I looked for the pressure at which the mean nearest-neighbour distance of AlNi2Ag (F-43m) hits 2.5587 Å (tolerance 0.0030 Å), using optB88-vdW in VASP 6.6.1. Runs are only available at 0, 3, 6 and 12 GPa.

At 0 GPa the result is 2.5763 Å.

Pressure usually brings the atoms closer together. With the current value too high, that points to 3 GPa, and the run there gives 2.5597 Å.

That is within the tolerance, so the search stops here.